Task: find the thickness of a film with (10-10) faces that brings the band gap of InP (wurtzite) to 1.80 eV. The result may deviate by 0.03 eV. We compute with HSE06@PBE in GPAW 26.7.0. The structures used here come from a relaxation with LDA. Only the following settings can be computed: 3.6, 7.1, 10.7 and 14.3 Å.

A run at 14.3 Å comes first. It returns 1.71 eV. An extreme setting was tried first. The value there is too low. Only one direction is left open. Setting 10.7 Å is run next. It yields 1.78 eV. The target of 1.80 eV is met within the tolerance. The search stops here.